# Which biaxial strain in the (001) plane yields the wanted density in SrNb2PbO6 (P4/mmm)

Which biaxial strain in the (001) plane gives SrNb2PbO6 (P4/mmm) a density of 7.00 g/cm³? A deviation of up to 0.02 g/cm³ is accepted. The density is calculated with r2SCAN in VASP 6.6.1. Runs are possible only at -2.4, -1.2, 0, +1.2 and +2.4 %.

At 0 %, the result is 7.22 g/cm³. The value so far is too high. Since stretching a crystal usually lowers its density, the next setting is +2.4 %. It gives 6.99 g/cm³. This is within the tolerance. The search ends.